For TaN (WC type), we search for the thickness of a film with (11-20) faces that gives a density of states near the Fermi level of 0.506 states/eV per atom within 0.007 states/eV per atom. The runs use LDA in GPAW 26.7.0. The crystal structures were relaxed with PBEsol beforehand. Calculations are available only at 4.4, 5.9, 7.3 and 8.8 Å.

A first run at 5.9 Å yields 0.553 states/eV per atom. The value lies above the target. A second run, at 4.4 Å, gives 0.961 states/eV per atom and shows the direction.

The direction was wrong. So we turn back and run at 7.3 Å. It gives 0.523 states/eV per atom. The direction is right. The step was not large enough, so we continue to 8.8 Å. It gives 0.505 states/eV per atom. The result lies within the tolerance. The search ends after four runs.